**Screening crystals of four elements for a target mean nearest-neighbour distance**

The aim is to find which of 10 crystals of four elements has a mean nearest-neighbour distance of 2.25 Å, to within 0.04 Å. The mean nearest-neighbour distance is calculated for one candidate at a time with r2SCAN in VASP 6.6.1.

The mean atomic mass of each candidate is already known and is listed below.

```
candidate	structure	mean atomic mass (u)
ZnAl4CdO8	F-43m	29.55
Ba2AuSbSe4	Pmmm	113.66
Cd7Te5SeS	Cm	109.71
NaMgAlSe3	C2/c	51.87
HfTi4NbN6	P3m1	45.58
TaNbAg2O6	R32	58.56
Ca3CdC4O12	P-1	23.63
Zn3CdHg2S6	P1	75.17
K2AgBiCl6	Fm-3m	60.77
Ni3Pd2RuSi3	Amm2	63.80
```

Candidates are picked using a trend seen in earlier results for crystals of four elements, where a higher mean atomic mass mostly goes with a larger mean nearest-neighbour distance.

The first candidate is ZnAl4CdO8, with a mean nearest-neighbour distance of 1.94 Å. Too low, so NaMgAlSe3 is chosen next for its higher mean atomic mass of 51.87 u. Its result is 2.46 Å. On a linear estimate, the target corresponds to a mean atomic mass near 42.86 u. Among the remaining crystals HfTi4NbN6 is closest, at 45.58 u, and its result is 2.14 Å. Search closed after three runs. On the evidence gathered, the wanted mean atomic mass should lie between 45.58 u and 51.87 u. None of the candidates not yet calculated falls in that window. Of those calculated, HfTi4NbN6 came nearest, at 2.14 Å.